At which biaxial strain in the (0001) plane does the band gap of MnO (R-3m) come to 0.953 eV, within 0.006 eV? This is found out here by a series of calculations with PBE, carried out in CP2K. The choice of settings is limited, since a run can be set up only at -3, -2, -1 and 0 %.

The search is started at −3 %, where 1.032 eV is obtained.

The search was started at an extreme setting, and the result came out too high. Only one direction is left open. With −1 %, the next run yields 0.954 eV.

The required accuracy has been reached, and the search is finished with two runs.